Here the strain along [110] under uniaxial stress is varied until the volume per atom of Zn3P2 (P4_2/nmc) comes to 18.825 Å³, allowing 0.008 Å³ either way. Each run is a PBE calculation in VASP 6.6.1. Of all the settings one might want, only -3, -2, -1 and 0 % can actually be computed.

At 0 % the result is 18.841 Å³.

Here it helps to recall that stretching a crystal usually gives it more volume. The value is currently too high, so the next run uses −1 % and gives 18.799 Å³.

The search ends without a match. Settings −1 % and 0 % are neighbours, and their results bracket 18.825 Å³, yet both fall outside the tolerance. Of the two, 0 % comes closest at 18.841 Å³. Interpolating linearly between them puts the target at roughly −0.4 %.